The share of Se replaced by P at which the lattice parameter c of ZnCd4Se5 (I-4m2) reaches 30.4907 Å, within 0.0200 Å, is determined from r2SCAN calculations performed with VASP. The search was confined to the discrete settings 0, 4, 10 and 20 %.

At 20 %, a value of 30.9605 Å is obtained. The value from the first run at an extreme setting was found to be too high, which left settings on one side only. 10 % was taken next and gave 30.9447 Å. The last step went in the right direction but not far enough, so 0 % is tried next, giving 30.4410 Å. The target is bracketed by the runs at 0 % and 10 %. An intermediate setting, 4 %, gives 30.5189 Å. No setting meets the tolerance. The neighbouring settings 0 % and 4 % give results either side of the target of 30.4907 Å, but neither lies close enough. The nearer is 4 %, with 30.5189 Å, and a straight line between the two results reaches 30.4907 Å at about 2.6 %.